# Search over pressure for a chosen change in volume per atom of In4SiO8 (C2/m)

Calculations with r2SCAN in VASP 6.6.1 are used to find the pressure at which In4SiO8 (C2/m) has a change in volume per atom of −8.065 %, within 0.400 %. Runs are available only at the following settings: 4, 8, 12 and 16 GPa.

The first run, at 12 GPa, gives −10.366 %. Too low, but a single run cannot show which way to move. The second run, at 8 GPa, yields −7.967 %. This value is close enough to the target, and the search stops here. Interpolation between the runs places the exact value of −8.065 % at about 8.16 GPa.